The task is to find the pressure that puts the density of Al8TeSe3O8 (C2/m) at 3.916 g/cm³, with a tolerance of 0.010 g/cm³. We calculate with PBEsol, using the unnamed code. The available settings are 0, 2.5, 5 and 7.5 GPa. There are no runs at any other setting.

First run, at 0 GPa: 3.835 g/cm³. We know that pressure raises the density. With the current value too low, that points to 5 GPa, and the run there gives 3.982 g/cm³. A straight line through the last two runs reaches the target at about 2.8 GPa. The nearest available setting is 2.5 GPa, which gives 3.911 g/cm³. That is within the tolerance, so the search stops here.